It was to be found which of 9 crystals that contain selenium reaches an effective electron mass of 0.074 mₑ, within 0.010 mₑ. For this, the candidates were calculated one at a time with PBEsol, using Quantum ESPRESSO.

The band gap of each candidate is known from earlier calculations and is listed below.

```
candidate    structure  band gap (eV)
BeSe          wurtzite           3.08
Na2Li2SeO          R3m           1.62
Al2GeSe          I-42d           1.14
ZnCd4Te4Se         R3m           0.38
BeCdSeS           Pmm2           1.48
Cd2SeS      I2_12_12_1           0.67
Be4SeS3          P-43m           2.43
ZnCd5SeS5           P2           0.97
NaBiTeSe           R3m           1.13
```

Among crystals that contain selenium, earlier results indicate that the effective electron mass is mostly larger where the band gap is larger. This served as a guide in the search.

The search was started with BeCdSeS, which gave 0.181 mₑ. To bring the result down, Cd2SeS was taken next, as its band gap of 0.67 eV is smaller. It gave 0.074 mₑ. This lies within the tolerance, and the search was stopped after two runs, with this crystal as the result.